Calculations with PBE in Quantum ESPRESSO determine the thickness of a film with (110) faces at which the electron affinity of CdS (zinc blende) comes to 4.397 eV, within 0.040 eV. Settings other than 4.1, 8.3, 12.4 and 16.5 Å are not available.

Starting at 4.1 Å gives 3.935 eV.

The first run used an extreme setting and gave a value that is too low, which leaves settings on one side only. The next is 8.3 Å, giving 4.371 eV.

The target 4.397 eV is met within the tolerance, which ends the search after two runs.